There are 8 crystals with the fluorite structure that contain hydrogen to choose from. The aim is a Young's modulus of 77.10 GPa, within 6.00 GPa. Candidates are calculated one after the other with PBE in VASP 6.6.1.

Earlier calculations give the volume per atom of each candidate. The table lists them.

\begin{tabular}{lr}
\hline
candidate & volume per atom (Å³) \\
\hline
CrH2 & 5.775 \\
MoH2 & 7.153 \\
ErH2 & 11.919 \\
LaH2 & 15.072 \\
VH2 & 6.221 \\
LuH2 & 10.532 \\
NbH2 & 7.881 \\
CaH2 & 13.347 \\
\hline
\end{tabular}

Within crystals with the fluorite structure that contain hydrogen, crystals with a larger volume per atom mostly show a lower Young's modulus. This comes from earlier results. It guides which candidate we try.

1. First, MoH2 is calculated. Its Young's modulus is 242.30 GPa.
2. The value is too high. We therefore choose a crystal with a larger volume per atom. That crystal is CaH2, with 13.347 Å³. It gives 76.83 GPa.

This crystal meets the target within the tolerance. No further candidates are needed.